**Ionisation energy across films that contain arsenic: finding a crystal with a set value**

Suppose an ionisation energy of 5.27 eV is required, within 0.02 eV. Which of 13 films that contain arsenic provides it? We calculate candidates one at a time, using SIESTA 5.4.2 with PBEsol. These values were computed on structures relaxed beforehand with PBE. Earlier calculations give the following values of band gap for the candidates.

<table>
<tr><th>candidate</th><th>crystal structure</th><th>film</th><th>band gap (eV)</th></tr>
<tr><td>Al5SbAsP3(100)</td><td>–</td><td>8 Å, Sb at the surface</td><td>1.2</td></tr>
<tr><td>Ga2In3AsP4(11-20)</td><td>R3m</td><td>6.2 Å</td><td>0.6</td></tr>
<tr><td>Al2In3As4P(11-20)</td><td>R3m</td><td>6.3 Å</td><td>0.5</td></tr>
<tr><td>Al5As4P(11-20)</td><td>R3m</td><td>4.0 Å</td><td>2.0</td></tr>
<tr><td>Ga3InAs4(010)</td><td>Cm</td><td>6.2 Å</td><td>0.9</td></tr>
<tr><td>GaInSbAs(11-20)</td><td>P3m1</td><td>6.6 Å</td><td>0.8</td></tr>
<tr><td>Al6Sb2AsP3(100)</td><td>C2</td><td>6.1 Å</td><td>0.3</td></tr>
<tr><td>Al3Ga2As5(11-20)</td><td>R3m</td><td>6.1 Å</td><td>0.3</td></tr>
<tr><td>In5AsP4(100)</td><td>Imm2</td><td>8.5 Å</td><td>1.2</td></tr>
<tr><td>Ga5Sb3As2(11-20)</td><td>R3m</td><td>6.4 Å</td><td>0.2</td></tr>
<tr><td>Al3B2As3P2(11-20)</td><td>R3m</td><td>7.5 Å</td><td>0.8</td></tr>
<tr><td>GaAlAs2(11-20)</td><td>P3m1</td><td>4.0 Å</td><td>1.9</td></tr>
<tr><td>CdHgAsI(11-20)</td><td>R3m</td><td>6.9 Å</td><td>1.6</td></tr>
</table>

Since earlier results for films that contain arsenic show that a larger band gap mostly comes with a higher ionisation energy, the band gap serves as a guide.

A first calculation on Al2In3As4P(11-20) returns 5.12 eV. To bring the value up, the next candidate has a larger band gap: Ga3InAs4(010) (0.9 eV). It returns 5.24 eV. As the value falls short of the target, the next candidate should have a larger band gap. This is Al5SbAsP3(100), at 1.2 eV, which gives 5.27 eV. That result matches the target of 5.27 eV, and the search stops after three runs.